# Search for a target Young's modulus among crystals of space group C2/m

This section looks for a Young's modulus of 241.92 GPa, to within 10.00 GPa, among 9 crystals of space group C2/m. The Young's modulus of each candidate is computed separately with PET-OMat-S in UPET 0.3.1.

For each candidate, the volume per atom from earlier calculations is given in the table.

<table>
<tr><th>candidate</th><th>volume per atom (Å³)</th></tr>
<tr><td>Ti3V3C2N4</td><td>9.38</td></tr>
<tr><td>Au3Pd2</td><td>16.82</td></tr>
<tr><td>Co2NiPtGe8</td><td>16.05</td></tr>
<tr><td>CaBe2AsP</td><td>16.97</td></tr>
<tr><td>MnSnSb2O8</td><td>14.88</td></tr>
<tr><td>W2MoSi4Ge2</td><td>14.20</td></tr>
<tr><td>Y2ScAl2InN6</td><td>12.03</td></tr>
<tr><td>Cu3AuSn4</td><td>20.61</td></tr>
<tr><td>CoNi3Pt2</td><td>12.65</td></tr>
</table>

Earlier results for crystals of space group C2/m show that those with a larger volume per atom mostly have a lower Young's modulus. This trend guides the choice of candidates.

We start with Cu3AuSn4, which gives 80.96 GPa. Being below the target, this calls for a smaller volume per atom. Co2NiPtGe8, at 16.05 Å³, gives 75.17 GPa. The result for Co2NiPtGe8 moved away from the target, against the rule of thumb, so the volume per atom is not all that counts. The search continues. Being below the target, this calls for a smaller volume per atom. Y2ScAl2InN6, at 12.03 Å³, gives 243.64 GPa. This result lies within the tolerance, so this crystal is the one looked for.